I ask which of 8 crystals of space group P4/mmm has a mean nearest-neighbour distance of 2.6635 Å, within 0.0020 Å, and calculate the mean nearest-neighbour distance one candidate at a time with MEAM in LAMMPS.

Each candidate's mean atomic mass is known in advance, as listed in the following table.

| candidate | mean atomic mass (u) |
|---|---|
| MnFeNi6 | 57.87 |
| CoPt | 127.01 |
| Mn3Co2Ni | 56.90 |
| CoNi | 58.81 |
| Fe3Co | 56.62 |
| Mn6FeNi7 | 56.88 |
| MnCoNi6 | 58.25 |
| Fe13Ni3 | 56.38 |

Among crystals of space group P4/mmm, a higher mean atomic mass has mostly gone with a larger mean nearest-neighbour distance in earlier results, and I rely on this to choose among the candidates. I begin with Fe13Ni3 and find a mean nearest-neighbour distance of 2.4697 Å. With the result below the target, I move to CoPt, whose mean atomic mass of 127.01 u is higher. The calculation gives 2.6648 Å. The value agrees with 2.6635 Å within the tolerance, so this crystal is the answer to the search.